# Progress on adjusting biaxial strain in the (0001) plane to bring the density of BN (P-6m2) to a target value

We want to find the biaxial strain in the (0001) plane at which the density of BN (P-6m2) comes to 2.457 g/cm³, to within 0.007 g/cm³, using rev-vdW-DF2 calculations in Quantum ESPRESSO. The setup allows runs at -3, -2, -1 and 0 % only, and nothing in between.

The search begins at 0 %, with a result of 2.313 g/cm³.
Our current value was too low. Physics helps here: stretching a crystal usually lowers its density. That fixes the side of the next setting, −1 %, and the run there gave 2.360 g/cm³.
A linear estimate from the two most recent runs gives about −3.1 %. The nearest available setting is −3 %, which yields 2.462 g/cm³.
That result falls inside the tolerance, and the search ends after three runs.